**Locating a target maximum atomic spin moment among crystals that contain chromium**

One at a time, candidates from 8 crystals that contain chromium are calculated with RPBE in VASP 6.6.1 until one shows a maximum atomic spin moment of 2.2 μB, within 0.1 μB. The geometries come from an earlier relaxation with PBEsol. From earlier calculations, the densities of states near the Fermi level of the candidates are as follows.

| candidate | structure | DOS within 0.2 eV of the Fermi level (states/eV per atom) |
|---|---|---|
| CrFe2 | P-3m1 | 0.98 |
| CrGaF5 | Immm | 0.15 |
| CrAlF5 | Immm | 0.13 |
| CrAl8Mo | C2/m | 0.38 |
| CrInF5 | Immm | 0.11 |
| HfTiCrN3 | I4mm | 0.37 |
| NbCrSe2 | P-6m2 | 0.38 |
| Ta2CrC3 | Immm | 0.30 |

For crystals that contain chromium, previous results indicate that the maximum atomic spin moment is mostly smaller where the density of states near the Fermi level is higher. The search uses this to select candidates. The search starts with CrInF5, which gives 3.7 μB. The result is too high. The next candidate therefore has a higher density of states near the Fermi level: CrAl8Mo, at 0.38 states/eV per atom, which gives 0.7 μB. The last two results, joined by a straight line, point to a density of states near the Fermi level of about 0.24 states/eV per atom. The next candidate is Ta2CrC3, whose density of states near the Fermi level of 0.30 states/eV per atom comes closest, and it gives 2.2 μB. It is thus the crystal that was looked for.